Here is a search problem. Which of these 9 films with (100) faces that contain germanium has a work function of 4.318 eV to within 0.030 eV? We answer it with GPAW 26.7.0 at the PBEsol level, one candidate after another. Earlier calculations give the mean nearest-neighbour distance for each candidate, as listed here.

```
candidate       crystal structure   film  mean nearest-neighbour distance (Å)
LaRhGe3(100)                 I4mm  8.8 Å                                 2.57
SiGe2C(100)                Pmn2_1  7.7 Å                                 2.06
SrCu2Ge2(100)              I4/mmm  4.2 Å                                 2.53
MoSiGe(100)                  I4mm  6.5 Å                                 2.56
CoAuSiGe(100)              Pmn2_1  5.4 Å                                 2.33
SrPd2Ge2(100)              I4/mmm  8.7 Å                                 2.61
CoMoGe2(100)                 P2_1  9.6 Å                                 2.36
TiNiSiGe(100)              Pmn2_1  5.8 Å                                 2.42
TiVSi2Ge2(100)                 C2  6.3 Å                                 2.51
```

For films with (100) faces that contain germanium, earlier results show the mean nearest-neighbour distance and the work function mostly moving in opposite directions, so a larger mean nearest-neighbour distance suggests a smaller work function. That guides our choice.

The first candidate is LaRhGe3(100). Its work function comes out as 4.133 eV. Being below the target, the result points to a smaller mean nearest-neighbour distance. For TiVSi2Ge2(100) (mean nearest-neighbour distance 2.51 Å), the calculation gave 4.324 eV. The result is close enough, so the search can stop here with this crystal.